**Matching a prescribed band gap within a set of crystals of space group I-42d**

This section seeks, among 12 crystals of space group I-42d, one whose band gap is 4.53 eV within 0.10 eV. Each candidate is calculated in turn with LDA in CP2K.

The table below lists the volume per atom of each candidate, taken from earlier calculations.

```
candidate  volume per atom (Å³)
GaBAs2                   17.187
ZnGeAs2                  21.770
InAgSe2                  26.678
AlCuSe2                  20.864
Ge2SiN4                  10.377
In2BiAs                  31.769
InAlSb2                  30.852
InAlN2                   12.435
InCuSe2                  23.637
CaGeH2O4                  9.784
SnS2                     25.032
Mg2TeSe                  29.282
```

For crystals of space group I-42d, earlier results indicate that a larger volume per atom usually comes with a smaller band gap. The search uses this as a guide. A first calculation for GaBAs2 yields 0.82 eV. Next comes CaGeH2O4, chosen for its smaller volume per atom of 9.784 Å³ because the last result was too low, and it yields 4.58 eV. This crystal is therefore the one that was sought.